The task was to find, among 9 crystals that contain cerium, one whose mean nearest-neighbour distance was 2.113 Å within 0.030 Å. Candidates were calculated one at a time with SevenNet-0 in SevenNet. Below is the mean atomic mass of each candidate, which was known before the search.

| candidate | structure | mean atomic mass (u) |
|---|---|---|
| CeCdCuO4 | I4mm | 54 |
| Ba2CeRuO6 | Fm-3m | 61 |
| LaCeCd3Pb3 | P-4m2 | 155 |
| CeGeO4 | I4_1/a | 46 |
| CeO2 | fluorite | 57 |
| Ce4CdCu2Au | Pmmm | 125 |
| CeSnO4 | C2/c | 54 |
| Ce2AsO2 | I4/mmm | 77 |
| Na2CeTe2F | Cmmm | 77 |

In earlier results for crystals that contain cerium, the mean nearest-neighbour distance was mostly larger when the mean atomic mass was higher. The candidates were chosen with this in mind.

First, CeGeO4 was calculated and gave 1.882 Å.

The result was below the target, so Ba2CeRuO6 came next, at a higher mean atomic mass of 61 u. It gave 2.238 Å.

A linear estimate from the last two results gave a mean atomic mass of about 56 u. The closest remaining candidate was CeO2 (57 u), which gave 2.366 Å.

The step to CeO2 led away from the target, against expectation, so the mean atomic mass did not tell the whole story. The search continued. Since the result was too high, we chose CeCdCuO4, with a lower mean atomic mass of 54 u. It gave 2.130 Å.

This was the crystal being looked for, and the search ended there.